**Biaxial strain in the (001) plane that gives SiGe5N8 (I-4) the wanted band gap**

For SiGe5N8 (I-4), the band gap depends on the biaxial strain in the (001) plane. This search finds the biaxial strain in the (001) plane that gives a band gap of 2.082 eV, within 0.020 eV. The calculations are done with PBEsol in the unnamed plane-wave code. Only the settings -1, 0, +1 and +2 % are available for runs.

At 0 %, the first run gives 2.209 eV. This value is too high. A single run does not show which direction lowers it. A second run is therefore made at +1 %. It gives 2.086 eV. This meets the tolerance. The workflow ends the search.